## The thickness of a film with (100) faces at which MgMnGe (P4/nmm) has the wanted surface energy

Goal: find the thickness of a film with (100) faces at which MgMnGe (P4/nmm) has a surface energy of 1.28 J/m² (±0.01 J/m²). All runs used PBE in GPAW 26.7.0. Runs are only available at 3.9, 5.8, 7.8 and 9.7 Å.

The first run, at 9.7 Å, gives 1.32 J/m².

The value from the first run, at the edge of the available settings, is too high. That leaves one direction only, and 5.8 Å gives 1.28 J/m². That meets the target of 1.28 J/m² within the tolerance, so no further runs are needed.